For AlIr (CsCl type), we search for the pressure at which the density equals 13.794 g/cm³ within 0.030 g/cm³. All runs use MS2 in VASP 6.6.1. Runs are possible at 0, 2.5, 5 and 10 GPa, and at no other setting.

We begin with 0 GPa. The result is 13.673 g/cm³.

We know that pressure raises the density. With the current value too low, this points to 2.5 GPa, which yields 13.805 g/cm³.

This matches the target 13.794 g/cm³ within the tolerance, so no further run is needed. The search uses two runs.